## Searching crystals that contain cadmium for a target minimum direct gap

Among 9 crystals that contain cadmium, we look for a minimum direct gap of 0.993 eV within 0.100 eV, computing each candidate with HSEsol in the unnamed plane-wave code. We first relax all structures with PBE and then run the calculations on them. The following table gives the known mean atomic mass of each candidate:

```
candidate,structure,mean atomic mass (u)
La4CdS6O,P6_3mc,73.0
CdZnS2,P3m1,60.5
ZnCdGeO4,Pmma,44.9
ZnCdSiO4,Pmma,38.6
Be3CdO4,Amm2,25.4
In2CdO4,spinel,58.0
Be3Cd3Se5S,P3m1,65.9
Cd3Hg3Se5S,P3m1,113.8
CdHgTeSe,P3m1,129.9
```

Among crystals that contain cadmium, a higher mean atomic mass has mostly gone together with a smaller minimum direct gap in earlier results, and the search makes use of this. For La4CdS6O, the first candidate, we obtain a minimum direct gap of 3.311 eV. Too high. Next comes CdHgTeSe, with a higher mean atomic mass of 129.9 u. We obtain 0.231 eV. A straight line through the last two results puts the target at a mean atomic mass of about 115.8 u. Among the remaining candidates Cd3Hg3Se5S comes nearest (113.8 u), and it gives 0.344 eV. The search ends here without a match. The results so far and the search rule place the wanted mean atomic mass between 73.0 u and 113.8 u, but none of the untried candidates falls in that range. The closest value comes from Cd3Hg3Se5S, at 0.344 eV.